### A target density sought across crystals that contain tantalum

Calculations with r2SCAN+D3(BJ) in VASP are used to find, among 10 crystals that contain tantalum, one whose density equals 8.7 g/cm³ within 0.1 g/cm³. One candidate is calculated at a time.

The candidates and their known mean atomic mass are as follows.

| candidate | structure | mean atomic mass (u) |
|---|---|---|
| ZrTaS4 | P2/m | 66.74 |
| TaWS4 | Pm | 82.17 |
| TaNb2VO10 | Pm | 41.26 |
| TaNbS4 | C2/m | 67.02 |
| TaWMo2Se8 | Pmm2 | 99.04 |
| TaNb3Se8 | Imm2 | 90.95 |
| YTaSe2S4 | Pm | 69.50 |
| TaPt2Se6 | C2/m | 116.10 |
| Ta3MoTe2Se6 | Pmm2 | 113.99 |
| HfTaTe2S2 | P2/m | 113.13 |

Among crystals that contain tantalum, a higher mean atomic mass has mostly gone with a higher density in earlier results, and the search uses this as a guide.

TaNbS4 is taken first. Its density comes out as 5.8 g/cm³. Since the result is below target, TaPt2Se6 is chosen for its higher mean atomic mass of 116.10 u. It gives 8.7 g/cm³. This value lies within the tolerance, which identifies the crystal sought. The search stops after two runs.